A search over films with (0001) faces for a set work function

This example searches among 9 films with (0001) faces. The goal is a work function of 4.37 eV, within 0.04 eV. Each run calculates one candidate with PBE in Quantum ESPRESSO.

The table lists the mean nearest-neighbour distance for each candidate. These values come from earlier calculations.

| candidate | crystal structure | film | mean nearest-neighbour distance (Å) |
|---|---|---|---|
| ScHf3(0001) | P6_3/mmc | 5.0 Å | 2.922 |
| Mg3Au(0001) | P6_3/mmc | 17.2 Å | 2.767 |
| Cu3Sn(0001) | P6_3/mmc | 4.3 Å | 2.626 |
| ScCd3(0001) | P6_3/mmc | 9.8 Å | 3.053 |
| GaP(0001) | R-3m | 12.9 Å | 2.343 |
| CuAu2(0001) | P-3m1 | 13.4 Å | 2.680 |
| Cu2Rh(0001) | – | 13 Å, Rh at the surface | 2.571 |
| TiAg(0001) | – | 9 Å, Ag at the surface | 2.821 |
| Sc2Zr3Hf3(0001) | – | 10 Å, Zr at the surface | 3.013 |

What do earlier results tell us? For films with (0001) faces, the work function is mostly smaller when the mean nearest-neighbour distance is larger. We pick candidates with this in mind.

The search begins with ScCd3(0001), which gives 3.84 eV.

The value falls short of the target. Next is TiAg(0001), with a smaller mean nearest-neighbour distance, namely 2.821 Å. The calculation gives 3.84 eV.

The value is below the target. The next candidate should have a smaller mean nearest-neighbour distance. We take Cu3Sn(0001), whose mean nearest-neighbour distance is 2.626 Å. The result is 4.37 eV.

This crystal meets the target of 4.37 eV. We stop after three runs.